Search over biaxial strain in the (0001) plane for a specified density of V3Al3N8 (R-3m)

At what biaxial strain in the (0001) plane does V3Al3N8 (R-3m) have a density of 4.332 g/cm³, within 0.010 g/cm³? This is determined by calculation, using PBE in VASP. For this study, calculations are possible at -4.5, -3, -1.5 and 0 % and at no other setting.

The first run, at 0 %, gives 4.175 g/cm³. With the current result too low, the search moves to -1.5 %, because stretching a crystal usually lowers its density. The new value is 4.250 g/cm³. On a linear estimate the target lies at roughly -3.1 %, so the next run was at -3 %. It gives 4.327 g/cm³. That lies within tolerance, and no further runs are needed.